# What strain along [001] under uniaxial stress gives Hf2GeN4 (I-42d) the uniaxial stress we want?

At which strain along [001] under uniaxial stress does the uniaxial stress of Hf2GeN4 (I-42d) reach -6.308 GPa, give or take 0.600 GPa? Calculations with PBEsol in the unnamed code can answer that. Only -2.4, -1.2, +1.2 and +2.4 % are available as settings for the runs.

We start at -1.2 % and get -3.131 GPa. Physics gives a clear hint here, since more stretching needs more tensile stress. As the value so far is too high, the next step is -2.4 %, which yields -6.525 GPa. This is close enough to the target of -6.308 GPa, and the search stops.